Goal: a lattice parameter a of 6.482 Å, within 0.040 Å, among 10 crystals of space group C222 that contain tin. Candidates are calculated singly with PBEsol in SIESTA. For all candidates, the mean atomic mass is known in advance:

| candidate | mean atomic mass (u) |
|---|---|
| CoNiSn8 | 106.73 |
| NiPdSn8 | 111.48 |
| AuSn8Sb | 126.84 |
| NiAuSn8 | 120.53 |
| Zr2TiSnO8 | 39.75 |
| AuPdSn8 | 125.31 |
| CuAuSn8 | 121.02 |
| NiCuSn8 | 107.19 |
| TiSn3O8 | 44.33 |
| CoAuSn8 | 120.56 |

Guide for the search: in earlier results for crystals of space group C222 that contain tin, a higher mean atomic mass mostly came with a larger lattice parameter a. We start with AuSn8Sb and obtain 6.650 Å. This is too high, so the next candidate has a lower mean atomic mass: NiCuSn8, at 107.19 u. It gives 6.311 Å. From a straight line through the two latest results, the target lies at a mean atomic mass of roughly 117.10 u. We take NiAuSn8, with 120.53 u, and obtain 6.432 Å. The linear estimate from the last two results places the target near a mean atomic mass of 126.04 u. The closest candidate left is AuPdSn8 (125.31 u), which yields 6.535 Å. The result is too high. With a lower mean atomic mass of 120.56 u, CoAuSn8 is next and gives 6.444 Å. This crystal is the one sought, and the search ends.